## Exercise: tuning the surface energy of Mo (bcc) through the thickness of a film with (110) faces

Exercise: find the thickness of a film with (110) faces for which the surface energy of Mo (bcc) equals 2.927 J/m² to within 0.004 J/m². We use PBE, as implemented in CP2K. The calculations are limited to the settings 4.5, 8.9, 13.4 and 17.9 Å.

A first calculation at 13.4 Å yields 2.937 J/m². The result is above the target. To learn which way the value moves, we run at 17.9 Å. This gives 2.972 J/m². We moved away from the target. The next setting, 8.9 Å, lies on the other side. There we get 2.927 J/m². That is close enough to 2.927 J/m². No further run is needed.